We seek the share of Zn replaced by Cd at which MgZnSeS (P3m1) has a mean nearest-neighbour distance of 2.39 Å, to within 0.01 Å, and determine it with r2SCAN+D3(BJ)-ATM calculations in the unnamed code. We are restricted to the settings 0, 33.3, 66.7 and 100 %, since these are the only ones for which calculations can be run.

Starting at 66.7 %, we find 2.45 Å.

Too high, then. To learn which way the value moves, a second run is made at 100 %, yielding 2.52 Å.

Drawing a straight line through the last two results, we expect the target at about 38 %. The closest setting we can use is 33.3 %. It gives 2.41 Å.

Continuing in the same direction to 0 %, since the last step fell short, we find 2.39 Å.

That is within the tolerance, and the search stops here.